## On the dependence of the isotopically pure lattice thermal conductivity at 300 K of La2SO2 (P-3m1) on biaxial strain in the (0001) plane

For La2SO2 (P-3m1), we seek the biaxial strain in the (0001) plane that brings the isotopically pure lattice thermal conductivity at 300 K to 4.83 W/(m K), allowing a deviation of 0.30 W/(m K). The values come from VASP calculations with PBEsol. Calculations are available at 0, +1.5, +3 and +4.5 % and at no other settings.

We begin at 0 %, where the calculation yields 11.61 W/(m K). The first run was placed at one end of the range of settings, and its result came out too high. Only settings on one side are left to try, so the search moves to +3 %, which gives 7.04 W/(m K). According to a straight line through the two most recent results, the target lies at about +4.5 %. Since the nearest setting available is +4.5 %, the next run is made there and gives 4.74 W/(m K). Since this falls within the tolerance, the search is complete.

The complete sequence of runs, as carried out, is summarised in the following table.

<table>
<tr><th>strain (%)</th><th>lattice thermal conductivity at 300 K, single isotopes (W/(m K))</th></tr>
<tr><td>0</td><td>11.61</td></tr>
<tr><td>3</td><td>7.04</td></tr>
<tr><td>4.5</td><td>4.74</td></tr>
</table>